### A crystal with a target mean nearest-neighbour distance from a set of crystals that contain silicon

We screen 10 crystals that contain silicon for a mean nearest-neighbour distance of 1.8335 Å, within 0.0300 Å, calculating one candidate after another with SevenNet-0 in SevenNet. The table lists the known mean atomic mass of every candidate.

```
candidate          mean atomic mass (u)
TiSi2SnO8 (Immm)                  29.23
LaTaSi2O8 (I-4m2)                 42.00
Hf3SiO8 (Cmmm)                    57.63
SiGe6Pb (Amm2)                    83.88
Co4SiGe (P-6m2)                   56.07
CoSiGe (P4/mmm)                   53.22
HfSi3C4 (P3m1)                    38.85
HfSi2SnO8 (I-4)                   40.11
Ti3WSi8 (Amm2)                    46.01
Ti3V3Si2Ge (P-6)                  47.25
```

The choice is guided by earlier results for crystals that contain silicon: where the mean atomic mass is higher, the mean nearest-neighbour distance is mostly larger as well.

The mean nearest-neighbour distance of Ti3V3Si2Ge, the first candidate, comes out as 2.5077 Å.

Since the value exceeds the target, TiSi2SnO8 follows, with a lower mean atomic mass (29.23 u) and a result of 1.8409 Å.

With the target of 1.8335 Å met within tolerance, this crystal ends the search. In total, two runs were made.